Question: what pressure gives FeCo (CsCl type) a lattice parameter a of 2.7514 Å, within 0.0020 Å? The runs below use LDA as implemented in VASP. Available settings: 0, 3, 6 and 12 GPa. Calculations at other settings are not possible.

The first run, at 0 GPa, gives 2.7630 Å.

My current result is too high, and pressure usually shortens the lattice parameters. I therefore chose 3 GPa and obtained 2.7525 Å. It matches the target of 2.7514 Å within the tolerance. Search complete.